### The pressure needed for a given volume per atom of V2FeAu (P4/mmm)

For V2FeAu (P4/mmm), the question is which pressure gives a volume per atom of 12.86 Å³, with a tolerance of 0.06 Å³. The runs use PET-OMat-S in UPET 0.3.1. Calculations are available only at 0, 4, 8, 12 and 16 GPa.

Starting at 0 GPa, the result is 14.01 Å³. The value found up to this point is too high. Pressure lowers the volume per atom, so the search moves to 8 GPa, where the result is 13.38 Å³. A linear estimate from the two latest runs gives about 14.6 GPa. Running at 16 GPa, the closest available setting, yields 12.89 Å³. Since the value is now within the tolerance, no further runs are needed. The search took three runs in all.